Using VASP 6.6.1 with PBEsol, I looked for the biaxial strain in the (001) plane at which the volume per atom of LaH2 (fluorite) came to 14.67 Å³, allowing a deviation of 0.02 Å³. The set of settings open to calculation was 0, +1, +2 and +3 %, and nothing else.

The first run, at 0 %, gave 14.57 Å³.

The result so far was too low, and stretching a crystal usually gives it more volume. That pointed to +2 % as the next setting, which gave 14.80 Å³.

Drawing a straight line through the last two results put the target at roughly +0.9 %, so I ran the closest available setting, +1 %. It gave 14.68 Å³.

That matched the target of 14.67 Å³ within the tolerance, so I stopped.